Tuning the mean nearest-neighbour distance of Mg3ZnO4 (P4/mmm) by pressure

Target: a mean nearest-neighbour distance of 2.0878 Å for Mg3ZnO4 (P4/mmm), within 0.0020 Å. Calculations with PBE+D3 in Quantum ESPRESSO search over pressure. The search is limited to runs at 0, 2.5, 5 and 10 GPa.

A first calculation at 0 GPa yields 2.1082 Å. So far the result is too high, and pressure usually brings the atoms closer together. The search therefore moves to 2.5 GPa: 2.0974 Å. A straight line through the last two runs reaches the target at about 4.7 GPa. The nearest available setting, 5 GPa, gives 2.0874 Å. That meets the target of 2.0878 Å within tolerance. The search stops here, after three runs.